### Ge3N4 (I-43d): gap between filled and empty levels controlled by share of N replaced by C

The aim was to find the share of N replaced by C for which the gap between filled and empty levels of Ge3N4 (I-43d) equals 0.717 eV within 0.080 eV. All runs used vdW-DF-C09 in SIESTA. Prior to these calculations, the geometries were relaxed with PBEsol. Calculations are available only at the following settings: 0, 3.12, 6.25 and 12.5 %.

An initial calculation at 3.12 % yields 0.854 eV. This lies above the target. A second run at 12.5 %, needed to determine the direction of change, yields 0.000 eV. The runs at 3.12 % and 12.5 % enclose the target, and the next run, at 6.25 %, gives 0.664 eV. This agrees with the target of 0.717 eV within the tolerance, and the search ends after three runs. Interpolated between the runs, exactly 0.717 eV would be attained at roughly 5.38 %.